The lattice parameter a of Pd (fcc) is to reach 3.8786 Å, within 0.0020 Å, by choice of the pressure. Runs use MEAM in LAMMPS. No settings other than 0, 1.5, 3 and 6 GPa are available for runs.

The search starts at 0 GPa, with a result of 3.8891 Å. So far the result is too high, and because pressure usually shortens the lattice parameters, the search moves to 1.5 GPa: 3.8793 Å. This is within the tolerance. The search is complete after two runs.